## Sr2ZrTiO6 (Amm2): finding the right pressure for a target lattice parameter b

Goal for Sr2ZrTiO6 (Amm2): find the pressure at which its lattice parameter b reaches 5.6823 Å, within 0.0050 Å. We calculate this with PBEsol in VASP 6.6.1. The available settings are limited to 0, 2, 4, 6 and 8 GPa, and the answer must be sought among these.

We started at 0 GPa and got 5.7295 Å. 4 GPa is the next setting to try, since the current value is too high and pressure usually shortens the lattice parameters. It comes out at 5.6810 Å.

Close enough to 5.6823 Å, so we're done. Interpolated between runs, exactly 5.6823 Å would come at roughly 3.89 GPa.